Locating a wanted electron affinity among films with (001) faces

Here the question is which of 10 films with (001) faces reaches an electron affinity of 4.0 eV, within 0.1 eV. We answer it by calculating one candidate after another with PBEsol in VASP.

The following table reports the band gap of each candidate as known from earlier calculations.

| candidate | crystal structure | film | band gap (eV) |
|---|---|---|---|
| RbReO4(001) | I4_1/a | 16.2 Å | 4.23 |
| Na2CdSnS4(001) | I-42m | 6.6 Å | 0.66 |
| Al2Si2O7(001) | C2/c | 13.2 Å | 4.79 |
| Cs2Te(001) | Pnma | 17.1 Å | 1.76 |
| BaSeS3(001) | P2_1/m | 6.8 Å | 1.27 |
| ScNbO4(001) | P2/c | 10.1 Å | 3.06 |
| SrS(001) | rock salt | 9.0 Å | 2.39 |
| TaNO(001) | C2/m | 6.4 Å | 1.88 |
| Si(001) | diamond | 16.3 Å, H-capped | 0.80 |
| LaNbO4(001) | I4_1/a | 11.5 Å | 3.88 |

Earlier results for films with (001) faces show that those with a larger band gap mostly have a smaller electron affinity, and this guides the choice of the next candidate.

We begin with Cs2Te(001) and obtain 1.4 eV. Too low, so we pick a crystal with a smaller band gap. The choice is Si(001), at 0.80 eV, which gives 4.0 eV. With this result, the search has found the crystal it looks for.